We look for a crystal with a minimum direct gap of 0.61 eV, give or take 0.10 eV, among 13 crystals that contain nitrogen. Each candidate is calculated in turn with LDA in Quantum ESPRESSO. Structural relaxation was done beforehand with PBEsol. The table below lists the mean atomic mass of each candidate, which is already known.

```
candidate	structure	mean atomic mass (u)
Rb2Ti2Au2PN3	Fmm2	73
Sc2GaN3	P-3m1	34
ScGaN2	Pmc2_1	36
YAl5N6	P3m1	26
Ca2IN	R-3m	55
RbYCdN2	P222	63
GeSn2N4	P2_1/m	52
KCSN	Pbcm	24
Li3N	P6/mmm	9
AlBN2	Pmc2_1	16
AlIn5N6	Cm	57
Sc5AlN6	Cm	28
NbNO	P2_1/c	41
```

In crystals that contain nitrogen, as earlier results show, the minimum direct gap mostly decreases as the mean atomic mass becomes higher. This served as our guide in the search. We start with Sc2GaN3, which gives 1.92 eV. To bring the value down, we take GeSn2N4, which has a higher mean atomic mass (52 u). This gives 0.56 eV. This crystal therefore meets the requirement, which completes the search after two runs.